The question addressed here is what strain along [010] under uniaxial stress gives HfWO4 (P2_1/c) a uniaxial stress of 0.537 GPa, to within 0.100 GPa. Each step is a calculation with PBE, carried out in SIESTA 5.4.2. The available settings are limited to -1, -0.5, +0.5 and +1 %.

Starting at -0.5 %, the value obtained is -0.556 GPa.

The current value is too low, and more stretching needs more tensile stress. The search therefore continued with +1 %, which produced 1.187 GPa.

From a linear estimate the target should lie at roughly +0.44 %. The run is made at +0.5 %, the closest available setting, and returns 0.587 GPa.

As this is close enough to the target of 0.537 GPa, no further runs were needed.